Matching a target maximum zone-centre phonon frequency without LO shift within crystals that contain tin

Among 11 crystals that contain tin, we look for a maximum zone-centre phonon frequency without LO shift of 1000 cm⁻¹, within 30 cm⁻¹, and run PBEsol in VASP on one candidate at a time.

The following table lists the mean atomic mass, known beforehand for every candidate.

| candidate | structure | mean atomic mass (u) |
|---|---|---|
| ZnSnSb2 | P-4m2 | 107 |
| SnPbSbCl | R3m | 121 |
| HfAgSn | half-Heusler | 135 |
| ZrSnSe4 | I-4 | 88 |
| CdSi2SnO6 | C2/c | 38 |
| CuAgAuSn | P3m1 | 122 |
| Mg4GeSn | P4/mmm | 48 |
| HfSnO4 | P-42_1m | 60 |
| SnPb2SeS2 | I4/mmm | 113 |
| GeSnTe2 | Pm | 112 |
| ZnSnBi2O6 | R3 | 70 |

Earlier results for crystals that contain tin show that those with a higher mean atomic mass mostly have a lower maximum zone-centre phonon frequency without LO shift. This guides the choice of candidates.

1. For SnPbSbCl, the first candidate, we obtain a maximum zone-centre phonon frequency without LO shift of 133 cm⁻¹.
2. The result falls short of the target. We therefore pick CdSi2SnO6, whose mean atomic mass is lower at 38 u, and obtain 993 cm⁻¹.

That matches the target of 1000 cm⁻¹, and the search stops after two runs.